## Which of the crystals of space group R3m that contain carbon has the wanted Fermi velocity

Calculations in Quantum ESPRESSO with rev-vdW-DF2 give the Fermi velocity of one candidate at a time. The search covers 13 crystals of space group R3m that contain carbon. The target is 3.66 ×10⁵ m/s, within 0.20 ×10⁵ m/s. We start from earlier calculations. They give the following volume per atom for the candidates.

```
candidate  volume per atom (Å³)
BeSnTeC                    18.1
ZrBeTeC                    16.7
TaSiC2                     12.7
TiBeTeC                    15.5
GePbC2                     15.6
GePbTeC                    21.7
GeSnPbC                    24.2
WC                         10.4
NbSiC2                     12.7
BeGeTeC                    16.7
Si2SnC                     17.1
TaSiSnC                    16.3
SiSn2C                     20.4
```

A rule from earlier results applies to crystals of space group R3m that contain carbon. Those with a larger volume per atom mostly have a higher Fermi velocity. So the volume per atom guides the choice.

Candidate one is BeGeTeC. Its calculated Fermi velocity is 7.16 ×10⁵ m/s. The value is above the target. Next is TaSiC2, with a smaller volume per atom of 12.7 Å³. It gives 3.77 ×10⁵ m/s. The result matches 3.66 ×10⁵ m/s within the tolerance. The search among the crystals stops here.